Calculations with HSE06 in VASP are used to find the biaxial strain in its plane at which Mg2Cd2I5Cl3 (single layer) has an electron affinity of 3.565 eV, to within 0.005 eV. All calculations were performed on structures relaxed with PBEsol. Calculations are available for 0, +1, +2 and +4 % only.

The search is started at 0 %, which gives 3.517 eV. A value that is too low was obtained in the first run, which used the extreme setting. Only one side is therefore left, and +1 % is run next, giving 3.544 eV. A straight line through the last two runs reaches the target at about +1.8 %. The nearest available setting, +2 %, gives 3.568 eV. The target is thus met within the tolerance after three runs.

The table below gives every run in the order performed.

```
strain (%)  electron affinity (eV)
0                            3.517
1                            3.544
2                            3.568
```